## Hf3Si3N8 (C2): setting the volume per atom by pressure

At which pressure does the volume per atom of Hf3Si3N8 (C2) reach 11.23 Å³, within 0.05 Å³? We answer this with MACE-MPA-0+D3(BJ) calculations in MACE. Runs are restricted to 0, 5, 10 and 20 GPa, and no other settings can be requested.

The search begins at 0 GPa, with a result of 11.54 Å³. Pressure lowers the volume per atom. With the value so far too high, the search continues at 5 GPa, which yields 11.22 Å³. The result lies within the tolerance, and the search ends after two runs. Exactly 11.23 Å³ would need about 4.84 GPa, interpolated from the runs.